## Locating the strain along [100] under uniaxial stress at which Rb4SiO4 (P-1) attains a given minimum direct gap

We seek the strain along [100] under uniaxial stress at which the minimum direct gap of Rb4SiO4 (P-1) equals 4.35 eV to within 0.01 eV. The calculations use HSE06@PBE as implemented in GPAW. Relaxation of the crystal structures had been carried out earlier, with r2SCAN. Runs are limited to -3, -2, -1 and 0 %, and no intermediate settings are available.

The initial calculation at −1 % yields 4.37 eV. This is too high, and a single run does not show which way to go, so a second run is made at 0 %. It gives 4.35 eV. The target value is thus reached within the tolerance, and the search ends at this point.